**Tuning the band gap of SiC (wurtzite) by pressure**

We searched for the pressure that brings the band gap of SiC (wurtzite) to 2.379 eV within 0.007 eV, calculating each setting with optB88-vdW in VASP. The available runs are restricted to 0, 5, 10 and 20 GPa, and intermediate settings were not computed.

We started at 0 GPa, which gives 2.447 eV. With the first run at an extreme setting giving too high a value, there was only one way to go, and 10 GPa was run next, giving 2.378 eV. That is close enough to the target, 2.379 eV, and the search stops here after two runs. An interpolation between the runs puts the point of exactly 2.379 eV near 9.86 GPa.